At which strain along [010] under uniaxial stress does the volume per atom of W3MoTe5Se3 (Pm) reach 24.132 Å³, within 0.009 Å³? We answered this with calculations using r2SCAN+D3(BJ) in VASP. Calculations are available only at -0.8, 0, +0.8 and +1.6 %, so the answer is limited to these settings.

The search began at 0 %, where the value is 24.193 Å³. It is known that stretching a crystal usually gives it more volume. As the value so far is too high, the search turned to -0.8 %, where the result was 24.127 Å³.

This is within the tolerance, which ends the search after two runs. By interpolation between the runs, 24.132 Å³ itself corresponds to about -0.739 %.